Finding the biaxial strain in the (001) plane that gives Ca3PbF8 (Cmmm) the wanted density

The question here is at which biaxial strain in the (001) plane the density of Ca3PbF8 (Cmmm) reaches 4.687 g/cm³, within 0.020 g/cm³. I answer it with calculations using PET-MAD-S 1.6 in UPET 0.3.1. Runs are possible only at the following settings: -3, -1.5, 0, +1.5 and +3 %.

First run: at -1.5 %, the value is 4.660 g/cm³. The value so far is too low. Since stretching a crystal usually lowers its density, the next run moves to -3 %, which gives 4.737 g/cm³. Result: no suitable setting. -3 % and -1.5 % are adjacent, and the target of 4.687 g/cm³ falls between their values, though neither is within the tolerance. Of the two, -1.5 % is closer, giving 4.660 g/cm³. Linear interpolation suggests the target would be met at about -2.0 %.